r2SCAN calculations in VASP 6.6.1 locate the biaxial strain in the (001) plane that gives Cd2Bi2S4IBr (Cm) a density of 6.06 g/cm³, within 0.01 g/cm³. The setup permits calculations at 0, +1.2, +2.4 and +3.6 % and at no other settings.

The first run, at +2.4 %, gives 5.98 g/cm³. The current result is too low, and stretching a crystal usually lowers its density. The search therefore tries 0 % next and obtains 6.14 g/cm³.

The straight line through the two latest runs hits the target at about +1.2 %. We take +1.2 %, the nearest setting, and obtain 6.06 g/cm³. This is close enough to 6.06 g/cm³ to meet the tolerance, so no further runs follow.